Target: a strain normal to the plane of −0.6 % for ZrTi2CrC4 (C2/m), within 0.1 %. The setting varied is biaxial strain in the (001) plane, and each run is carried out with PBEsol in VASP. Calculations can be carried out only at -1, -0.5, +0.5 and +1 %, so any answer is restricted to these settings.

We start at −0.5 %, which gives 0.3 %. Because a crystal that is stretched in a plane usually gets thinner across it and the current value is too high, the workflow selects +0.5 % as the next setting. It returns −0.3 %.

A linear estimate from the last two results puts the target at roughly +1.00 %, so the next run is at +1 %. It gives −0.6 %. That is within the tolerance of the target value, and no further runs are needed.

For reference, the runs are tabulated below in the sequence in which they were made.

```
strain (%)  normal strain (%)
−0.5                      0.3
0.5                      −0.3
1                        −0.6
```